The task was to find the pressure at which the minimum direct gap of ScInN2 (R-3m) reached 3.889 eV, within 0.010 eV. This was determined with HSE06 calculations in the unnamed plane-wave code. Structural relaxation had been done separately, with PBEsol. The calculations could be set up at 0, 2, 4 and 6 GPa and at no other settings.

A first calculation at 4 GPa returned 3.977 eV.

This was too high. With only one run, the direction was not yet known, so a second run was made at 2 GPa. It gave 3.884 eV.

The search ended at 2 GPa, where 3.884 eV met the target. It required two runs in all.